### The strain along [0001] under uniaxial stress at which Zn2TeSe (R3m) reaches a chosen band gap

The target is a band gap of 1.08 eV for Zn2TeSe (R3m), with a tolerance of 0.01 eV, and the setting to be varied is the strain along [0001] under uniaxial stress. The calculations are done with GLLB-SC in GPAW 26.7.0. The geometries were taken from an earlier relaxation with r2SCAN. Only the settings 0, +1, +2 and +3 % are available for the runs.

Starting at +3 %, the calculation returns 0.93 eV. With the first run at an extreme setting and its value too low, all remaining choices lay on one side. Of these, +1 % was taken next. Its result was 1.08 eV. The value now agrees with the target of 1.08 eV within the tolerance, and the search is complete after two runs.